### Adjusting thickness of a film with (001) faces to reach a given band gap in Hg (bcc)

Task: find the thickness of a film with (001) faces at which the band gap of Hg (bcc) reaches 2.194 eV, within 0.070 eV. Calculations with WC in FLEUR answer this. All structures had been relaxed with PBE before these calculations. The available settings are limited to 3.8, 5.7, 7.6 and 9.4 Å. No other values can be run.

Starting at 9.4 Å gives 0.877 eV. The opening run at the end of the available range fell short of the target. With one side excluded, 5.7 Å is tried next. It gives 1.552 eV. Not far enough yet. A run further on, at 3.8 Å, gives 2.206 eV. The target is met within the tolerance, which ends the search.